This search looks for the biaxial strain in the (100) plane at which the mean nearest-neighbour distance of Zr3HfO8 (P-4m2) equals 2.065 Å, to within 0.001 Å. All runs are done with PBE in VASP 6.6.1. A run can be set up at 0, +0.75, +1.5 and +2.25 %, but not at any other setting.

A first run at 0 % gives 2.076 Å. An end setting was tried first, and the value it gave lies above the target. The remaining candidates are therefore all on one side. +1.5 % is next and yields 2.069 Å. A linear estimate from the last two runs points to about +2.36 %. The closest setting on offer is +2.25 %. It gives 2.065 Å. This is within tolerance: 2.065 Å at +2.25 %. The search stops here, after three runs.

For reference, the runs described so far are listed below in their original order.

```json
[
  {"strain (%)": 0, "mean nearest-neighbour distance (Å)": 2.076},
  {"strain (%)": 1.5, "mean nearest-neighbour distance (Å)": 2.069},
  {"strain (%)": 2.25, "mean nearest-neighbour distance (Å)": 2.065}
]
```